Selecting from crystals that contain gold by longitudinal speed of sound

This search goes through 9 crystals that contain gold to find one with a longitudinal speed of sound of 2.93 km/s within 0.06 km/s. The calculations use PET-OMat-S in UPET 0.3.1, one crystal at a time. For each candidate, the volume per atom is already known from previous calculations. The values are:

| candidate | structure | volume per atom (Å³) |
|---|---|---|
| In2AuSb3 | Imm2 | 34.291 |
| CuAuPd2 | P3m1 | 15.231 |
| HfAu2S3 | Cc | 29.294 |
| AlFeAu2O4 | R-3m | 11.657 |
| CuAu3Sn4 | P2/m | 22.791 |
| NiAuSn6Bi2 | P2 | 26.029 |
| CuAgAu2Sn2 | Immm | 19.832 |
| Cs3RbAu7Sn2 | R3m | 32.739 |
| AuSn | NiAs type | 23.863 |

Earlier results for crystals that contain gold show that those with a larger volume per atom mostly have a lower longitudinal speed of sound. This guides the choice of the next candidate.

The search begins with NiAuSn6Bi2. Its calculated longitudinal speed of sound is 2.72 km/s. The result lies below the target. We therefore move to a smaller volume per atom and calculate AuSn (23.863 Å³), which yields 2.90 km/s. The search ends with AuSn, whose result of 2.90 km/s meets the target after two runs.